What biaxial strain in the (001) plane brings the volume per atom of TaNbAs2 (Imm2) to 17.661 Å³, within 0.020 Å³? This was settled by calculations with PET-OMat-S, using UPET. No runs can be made at settings other than -1, -0.5, 0, +0.5 and +1 %.

A value of 17.750 Å³ was obtained from the first run, at 0 %.

The run so far gave a value that is too high, and stretching a crystal usually gives it more volume. This points towards -0.5 %, which was run next and gave 17.661 Å³.

This agrees with the target of 17.661 Å³ within the tolerance. In total, two runs were made.